We want to find, among 17 films with (100) faces, a crystal with an ionisation energy of 5.899 eV, allowing 0.100 eV either way. The ionisation energy is calculated one candidate after another with PBE in VASP.

From earlier calculations we have the mean nearest-neighbour distance for each candidate. These values are shown below.

```
candidate	crystal structure	film	mean nearest-neighbour distance (Å)
Al3Ga2As3P2(100)	Imm2	4.0 Å	2.35
AlNO4(100)	I-4	6.9 Å	1.41
ZnHg4Te5(100)	I-4m2	9.3 Å	2.76
Y2Sc3N5(100)	C2/m	19.1 Å	2.19
Sr2ZrTiO6(100)	I4/m	8.5 Å	2.06
Ga2In3As5(100)	I-4m2	4.3 Å	2.53
Al3AsP2(100)	Pmn2_1	5.9 Å	2.37
ScAlInN3(100)	–	10 Å, Sc at the surface	1.98
In2SbAs(100)	Pmn2_1	9.1 Å	2.72
AlBiO3(100)	C2/m	11.8 Å	1.97
Mg5ZnO6(100)	C2/m	12.8 Å	2.12
Mg2ZnO3(100)	C2/m	12.8 Å	2.12
Cd3TeSeS(100)	Imm2	8.9 Å	2.62
In3Sb2P(100)	I-4m2	9.1 Å	2.72
In3SbAs2(100)	Imm2	6.7 Å	2.71
WO3(100)	P4/ncc	8.0 Å	1.79
Al2GaAsN2(100)	P2_1	5.2 Å	1.97
```

Earlier results for films with (100) faces show that mean nearest-neighbour distance and ionisation energy mostly move in opposite directions, so that a larger mean nearest-neighbour distance tends to go with a smaller value of ionisation energy. We use this to guide the choice among the candidates.

The first candidate is Mg5ZnO6(100), and its ionisation energy comes out as 5.083 eV.

The value lies below the target, so the next candidate should have a smaller mean nearest-neighbour distance. We take AlBiO3(100), with 1.97 Å, and obtain 5.884 eV.

This crystal is therefore the one we were looking for.